# Finding the pressure for a set change in volume per atom in LiV4BiO12 (P-1)

At which pressure does the change in volume per atom of LiV4BiO12 (P-1) come to −7.9 %, within 0.4 %? Calculations with LDA+U in SIESTA answer this. Only the settings 2.5, 5, 7.5 and 10 GPa are available for this search.

The initial setting is 5 GPa, and the result is −4.7 %. The value is too high, and a single run gives no direction, so the next run uses 10 GPa. It yields −9.2 %. A straight line through the two latest results meets the target near 8.6 GPa. The closest available setting is 7.5 GPa, which gives −7.0 %. The settings 7.5 GPa and 10 GPa are neighbours, and the target of −7.9 % lies between their results, but neither result falls within the tolerance. The closest is 7.5 GPa, with −7.0 %. A straight line between the two results reaches the target at about 8.5 GPa.